Finding a crystal with a chosen Fermi velocity among elemental crystals

Among 11 elemental crystals, we look for one whose Fermi velocity comes to 4.922 ×10⁵ m/s, allowing 0.500 ×10⁵ m/s either way. We calculate the Fermi velocity with LDA in GPAW, one crystal at a time. Here are the candidates together with their volumes per atom, taken from earlier calculations.

| candidate | volume per atom (Å³) |
|---|---|
| V (hcp) | 12.92 |
| Sn (fcc) | 25.64 |
| Mo (hcp) | 15.23 |
| Ir (bcc) | 14.25 |
| Fe (bcc) | 10.48 |
| V (bcc) | 12.60 |
| Nb (fcc) | 17.60 |
| Ti (bcc) | 15.83 |
| Os (hcp) | 13.56 |
| Cd (hcp) | 20.02 |
| Ni (bcc) | 10.04 |

When we choose among the candidates, a pattern from earlier results helps. In elemental crystals, those with a larger volume per atom mostly also have a higher Fermi velocity. We begin the search with Sn. The result is 15.295 ×10⁵ m/s. To bring the value down, a crystal with a smaller volume per atom is needed. Mo, with a volume per atom of 15.23 Å³, gives 5.185 ×10⁵ m/s. The calculation for Mo gives 5.185 ×10⁵ m/s, which is close enough to 4.922 ×10⁵ m/s. We are done after two runs.